Calculations with PBEsol in GPAW 26.7.0 are carried out on 8 crystals that contain lead, one at a time, to find one with a minimum direct gap of 1.166 eV, within 0.100 eV. The crystal structures used in these calculations had previously been relaxed with PBE.

For all candidates, the mean atomic mass is available in advance. The values are as follows.

| candidate | mean atomic mass (u) |
|---|---|
| TlPbI3 (Cmcm) | 158.46 |
| Ca2ZrPbO6 (P4/mmm) | 47.46 |
| BaSr2Hf4PbO12 (I4/mmm) | 71.29 |
| BaZr2PbO6 (Pmm2) | 62.30 |
| LiPb2IO6 (Fm-3m) | 64.42 |
| Ge2PbTe3 (P-3m1) | 122.54 |
| TaPb2BiO6 (Amm2) | 90.03 |
| Pb3TeS2 (P-3m1) | 135.55 |

For crystals that contain lead, previous results indicate that the minimum direct gap is mostly smaller where the mean atomic mass is higher. The next candidate is chosen on this basis. Starting with Ca2ZrPbO6, the result obtained is 2.083 eV. Being above the target, this result points to a crystal with a higher mean atomic mass. TaPb2BiO6, whose mean atomic mass is 90.03 u, gives 1.934 eV. The target has been exceeded, which calls for a higher mean atomic mass. The next candidate is Pb3TeS2, with 135.55 u, and the result is 0.489 eV. On a linear estimate from the last two results, the target corresponds to a mean atomic mass of about 114.22 u. The candidate nearest to this is Ge2PbTe3, at 122.54 u, and the calculation gives 0.565 eV. No candidate remains to be evaluated within the expected interval. The results obtained and the selection rule place the mean atomic mass of the wanted crystal between 90.03 u and 122.54 u, and no untried candidate lies there. The nearest value found was 0.565 eV, for Ge2PbTe3.